The task is to find which of 11 crystals that contain sodium has a band gap of 3.31 eV, within 0.20 eV. For this, the band gap of one candidate after another is calculated with r2SCAN, using VASP 6.6.1. The structures were not relaxed in these calculations. They had already been relaxed with LDA. Before the search is started, the mean atomic mass is known for every candidate, as shown below.

| candidate | structure | mean atomic mass (u) |
|---|---|---|
| Na4Ag4TeSe2S | I4mm | 70 |
| NaTiSeS | Pmm2 | 45 |
| Na2CdSe2O6 | R-3m | 37 |
| NaLaZr2O6 | Cm | 44 |
| NaNbO3 | Pna2_1 | 33 |
| NaNbO3 | R3c | 33 |
| Na4HgRh2Si | R3m | 66 |
| NaLaZr2O6 | Amm2 | 44 |
| NaSnP | P6_3mc | 58 |
| NaLaTi2O6 | Pmm2 | 35 |
| Na2Ag2SeS | P4mm | 62 |

In earlier results for crystals that contain sodium, crystals with a higher mean atomic mass mostly showed a smaller band gap. Candidates are therefore picked with this trend in mind.

A value of 0.00 eV is obtained for NaTiSeS, the first candidate. A lower mean atomic mass should bring the value up, so NaNbO3 (Pna2_1) is chosen, with 33 u. Its result is 3.15 eV. Since the result is close enough to the target, 3.31 eV, this crystal is taken as the answer.